Here the task was to find, among 16 crystals that contain selenium, a crystal with an effective hole mass of 0.355 mₑ (tolerance 0.010 mₑ). We worked through them one by one with r2SCAN calculations in VASP. From earlier calculations we already had the band gap of each candidate, listed below.

| candidate | band gap (eV) |
|---|---|
| Cd4Te3Se (P-43m) | 1.0 |
| MgHgTeSe (Pmm2) | 0.8 |
| ZnCd6HgSe8 (P1) | 0.9 |
| NaGaSe2 (R-3m) | 0.9 |
| Zn5Te4Se (R3m) | 1.2 |
| MgZn3Cd4Te5Se3 (Pm) | 1.2 |
| Mg4As2Se (P-6m2) | 1.1 |
| Mg2Cd2TeSeS2 (Amm2) | 1.6 |
| MgCdHg2Se4 (Pmm2) | 0.6 |
| Be2Cd3Se4S (I-4m2) | 1.5 |
| NaLiTa2Se6 (Amm2) | 1.2 |
| Zn2HgSe2S (Imm2) | 0.8 |
| Al2CuAuSe4 (I-4) | 1.1 |
| Cd5PbSe3S3 (P3m1) | 1.3 |
| Mg8Te7Se (Pmm2) | 2.8 |
| Zn3CdTe3Se (R3m) | 1.4 |

For crystals that contain selenium, earlier results suggested that when the band gap was larger, the effective hole mass was mostly larger too. That steered the choice.

We started with Zn3CdTe3Se, which gave 0.240 mₑ.

Since the result was below the target, we moved to a larger band gap and took Mg2Cd2TeSeS2 (1.6 eV), which gave 0.467 mₑ.

We drew a straight line through the last two points, which hit the target at a band gap of about 1.5 eV. The closest remaining candidate was Be2Cd3Se4S (1.5 eV), and it came out at 0.356 mₑ.

So this crystal was the one, and the search ended.